### Setting biaxial strain in the (110) plane so that V3As (Pm-3n) has the wanted volume per atom

This search concerns V3As (Pm-3n): which biaxial strain in the (110) plane gives a volume per atom of 13.307 Å³, within 0.010 Å³? Each run is a PET-OMat-S calculation in UPET. We can only run the calculations at 0, +0.5, +1 and +1.5 %.

The first run, at 0 %, gives 13.235 Å³. So far the result is too low. We know that stretching a crystal usually gives it more volume, so the next run uses +1 %. It gives 13.393 Å³. The linear estimate from the last two runs puts the target near +0.46 %. We run at +0.5 %, the closest setting available, and get 13.312 Å³. That result is close enough to the target of 13.307 Å³, and we stop after three runs.